Crystals of space group Cm: selection by formation energy

For 16 crystals of space group Cm, the question is which one reaches a formation energy of -0.34 eV/atom within 0.05 eV/atom. One candidate after another is calculated with r2SCAN+D3(BJ), using VASP.

Each candidate's volume per atom, from earlier calculations, appears in the table below.

```
candidate,volume per atom (Å³)
NbW3S8,18.079
BiSb3S8,23.819
W2SnSe2S4,20.574
Hf2TeSeS2,25.646
AlGa2InO6,10.913
TaWMo2S8,18.106
Sb4Te2Se3S,28.334
ZrSn2Se3S3,24.763
BiSb3Se6,27.615
TaW3Se3S5,19.256
WMo3SeS7,18.220
Al8Se5S3,23.723
Nb4TeSe4S3,21.933
W2MoSe2S4,18.801
Bi5SbTe8S,33.805
AlIn7Te8,35.458
```

Guided by earlier results for crystals of space group Cm, in which a larger volume per atom mostly came with a higher formation energy, the search picks its candidates accordingly.

1. For the first candidate, TaWMo2S8, the formation energy comes out as -1.09 eV/atom.
2. This is too low, so a crystal with a larger volume per atom comes next: BiSb3Se6, whose volume per atom is 27.615 Å³. It gives -0.32 eV/atom.

This crystal is therefore the one sought, and the search ends.